This section looks for one among 10 crystals that contain arsenic with a mean nearest-neighbour distance of 2.85 Å, within 0.02 Å. Candidates are calculated one at a time with PBEsol in VASP 6.6.1.

The candidates and their known values of mean atomic mass are shown below.

| candidate | mean atomic mass (u) |
|---|---|
| AlGaIn2As2P2 (Cmm2) | 67.3 |
| AlIn4As5 (I-4m2) | 86.1 |
| Al4Ga2AsN5 (Cm) | 32.7 |
| Cu2Ag4AsPSe8 (C2) | 81.0 |
| Zn3AsP (P-6m2) | 60.4 |
| SmAsSe (P4/nmm) | 101.4 |
| In2AsP (P4/nmm) | 83.9 |
| Ga2In5As7 (R3m) | 88.4 |
| SnAs (rock salt) | 96.8 |
| BaCaMg4As4 (P2/m) | 57.4 |

Earlier results for crystals that contain arsenic show that those with a higher mean atomic mass mostly have a larger mean nearest-neighbour distance. This guides the choice.

Zn3AsP is the first candidate. Its mean nearest-neighbour distance is 2.37 Å.

Since this is too low, SnAs is chosen next. Its mean atomic mass, 96.8 u, is higher. It gives 2.86 Å.

The value is close enough to 2.85 Å. This crystal is therefore the answer.